# Finding the biaxial strain in the (0001) plane that gives V2SeS3 (P-6m2) a chosen density of states near the Fermi level

Runs with PBE+D3(BJ) in VASP are used to find the biaxial strain in the (0001) plane that brings the density of states near the Fermi level of V2SeS3 (P-6m2) to 0.555 states/eV per atom, within 0.008 states/eV per atom. Calculations are available only at -1.5, 0, +1.5 and +3 %.

Starting at 0 %, the value is 0.529 states/eV per atom.
A second run is needed to find the direction, as the value is too low. At +3 % it gives 0.478 states/eV per atom.
A straight line through the last two runs reaches the target at about −1.5 %. The nearest available setting, −1.5 %, gives 0.571 states/eV per atom.
The search ends without a match. Settings −1.5 % and 0 % are neighbours whose results enclose 0.555 states/eV per atom, yet both miss the tolerance. The best available is −1.5 % (0.571 states/eV per atom), and interpolating between the two gives about −0.9 %.